# A prescribed volume per atom for NaAlO2 (R-3m) and the biaxial strain in the (0001) plane required to reach it

The aim is to find the biaxial strain in the (0001) plane that brings the volume per atom of NaAlO2 (R-3m) to 9.386 Å³, within 0.040 Å³. This is done by a sequence of calculations with PET-OMat-S in UPET. The settings open to calculation are restricted to -2.4, -1.2, 0, +1.2 and +2.4 %.

The search is begun at 0 %, where 9.764 Å³ is obtained. The value obtained so far is too high. Since stretching a crystal usually gives it more volume, the next run is made at -1.2 %, which gives 9.565 Å³. From a straight line through the two most recent results, the target is expected at about -2.3 %. At -2.4 %, the closest setting available, 9.368 Å³ is obtained. Since this falls within the tolerance, the search is complete, three runs having been made.